Among 8 crystals that contain scandium, we look for one with a minimum direct gap of 2.1 eV, within 0.1 eV. We calculate candidates one by one with PW91 in GPAW 26.7.0. The calculations start from crystal structures that r2SCAN has already relaxed.

For each candidate, the table gives the known mean atomic mass.

```
candidate	structure	mean atomic mass (u)
ScAlN2	Cm	24.99
Sc3Al2BN6	P3m1	23.64
ScNbO4	P-4m2	33.64
Y2ScInN4	Cm	49.20
Sc3AlIn3N7	Cm	43.17
ScTaPb2O6	P4/mmm	73.63
Y3Sc3AlN7	Cm	37.62
KScPb2S6	Amm2	69.08
```

Earlier results on crystals that contain scandium point to a trend: where the mean atomic mass is higher, the minimum direct gap is mostly smaller. This trend guides the choice. First we calculate KScPb2S6, which gives a minimum direct gap of 0.7 eV. Since the value lies below the target, we move to a lower mean atomic mass and take ScNbO4, at 33.64 u. It yields 2.2 eV. This is the crystal we are looking for, so the search stops here.